Runs at different values of the strain along [1-100] under uniaxial stress were performed with PBE in CP2K in order to bring the band gap of TiHgO3 (R-3c) to 1.495 eV, within 0.004 eV. The crystal structures were relaxed beforehand with PBEsol. The settings accessible to the calculations are restricted to -2, -1, 0, +1 and +2 %.

The first calculation, at 0 %, gives 1.466 eV. As the value is too low and one run gives no indication of the direction to take, the calculation is repeated at -2 %, yielding 1.496 eV. The target value, 1.495 eV, is thus reached within the tolerance, and the search was stopped. Interpolating between the results, a value of exactly 1.495 eV corresponds to a setting of approximately -1.93 %.